The task: find the pressure at which Zn3CdTe2Se2 (Pm) has a lattice parameter b of 4.2042 Å, within 0.0030 Å. We use r2SCAN in VASP for each run. The calculations can be done at 0, 0.5, 1 and 1.5 GPa. No other settings are available.

Our first setting is 0.5 GPa. It gives 4.2126 Å. With the value too high, we look to what we know: pressure usually shortens the lattice parameters. This points to 1.5 GPa, which gives 4.1872 Å.

From the last two runs, a linear estimate puts the target at about 0.83 GPa. We take 1 GPa, the closest available. It gives 4.1997 Å. Here the search ends without a match. Between the neighbouring settings 0.5 GPa and 1 GPa, the results bracket 4.2042 Å. Neither is close enough. The closer one is 1 GPa, at 4.1997 Å. A straight-line estimate puts the target at roughly 0.83 GPa.